Target for this search: an elastic constant C11 of 117.48 GPa, within 10.00 GPa, among 14 crystals of two elements. The candidates are calculated one by one with HSE06 in the unnamed plane-wave code. From previous calculations, the following values of the volume per atom are known for the candidates.

```
candidate	structure	volume per atom (Å³)
TiO2	rutile	10.30
ZnSe	R3m	23.17
ZnO	wurtzite	11.94
NbMo3	Fm-3m	15.87
Cu3N	ReO3 type	13.90
MgS	wurtzite	22.69
FeSi2	P4/mmm	12.00
ZnS	R3m	19.97
BaO	NiAs type	20.42
Nb2Ru	I4/mmm	16.31
Al3Co	P6_3/mmc	13.63
VRh3	Cu3Au type	13.21
RuSn2	I4/mcm	19.26
InNi3	I4/mmm	12.63
```

The choice is guided by a trend seen in earlier results for crystals of two elements: where the volume per atom is larger, the elastic constant C11 is mostly lower.

First, Al3Co was calculated, giving 257.44 GPa.

The value lies above the target. The next calculation was for RuSn2, which has a larger volume per atom (19.26 Å³), and the result was 243.38 GPa.

As the value is too high, the search moved to a larger volume per atom, choosing MgS (22.69 Å³). The calculation gave 90.16 GPa.

As the value is too low, the search moved to a smaller volume per atom, choosing BaO (20.42 Å³). The calculation gave 115.55 GPa.

This identifies the crystal in question, and no further candidates were examined.